### Screening single layers by effective electron mass

We calculate the effective electron mass of 11 single layers one by one with r2SCAN in VASP until one reaches 0.753 mₑ within 0.050 mₑ. We use crystal structures that were relaxed beforehand with PBE.

For each candidate, the band gap is already known from earlier calculations:

```json
[
  {"candidate": "PbSe", "band gap (eV)": 1.62},
  {"candidate": "Ge3Pb5Se8", "band gap (eV)": 1.46},
  {"candidate": "Sb2Te3", "band gap (eV)": 0.90},
  {"candidate": "ScCl3", "band gap (eV)": 4.41},
  {"candidate": "Sb2Se3", "band gap (eV)": 0.97},
  {"candidate": "ZrHfTiS6", "band gap (eV)": 1.06},
  {"candidate": "ZrTiPtS6", "band gap (eV)": 1.17},
  {"candidate": "MnBi2Te2Se2", "band gap (eV)": 1.07},
  {"candidate": "Sb2S3", "band gap (eV)": 1.40},
  {"candidate": "MnSb2Te2Se2", "band gap (eV)": 0.77},
  {"candidate": "ZrTiSnS6", "band gap (eV)": 0.82}
]
```

For single layers, earlier results link a larger band gap to a mostly larger effective electron mass, and the search relies on this link.

1. The search starts at ZrTiSnS6, whose effective electron mass is 0.528 mₑ.
2. This is too low, so we turn to a crystal with a larger band gap: Sb2Se3, with 0.97 eV, which gives 0.148 mₑ.
3. The result for Sb2Se3 moves away from the target, against the rule of thumb, so the band gap does not decide the matter on its own. Since the result is too low, the next candidate has a larger band gap. We choose Ge3Pb5Se8 (1.46 eV) and obtain 0.756 mₑ.

This crystal meets the target of 0.753 mₑ, and the search stops.